We determine, through calculations with PET-OMAD-S in UPET, the share of Ga replaced by Al at which the lattice parameter a of Ga2Au (antifluorite) equals 6.003 Å within 0.004 Å. Because the runs could be performed only at 0, 37.5, 50, 75 and 100 %, the search for the wanted value is restricted to these settings.

The search opens with a run at 0 %, which gives 6.081 Å.
With the first run at a limit of the range and its value too high, the search could move in one direction only. It turned next to 37.5 %, and the result was 6.041 Å.
Drawing a straight line through the last two results places the target near 73 %. The run at 75 %, the nearest possible setting, gives 6.018 Å.
A linear estimate from the last two runs points to about 99 %, so we run at 100 %, the closest available setting, and obtain 6.005 Å.
This lies within the tolerance, so the search ends here.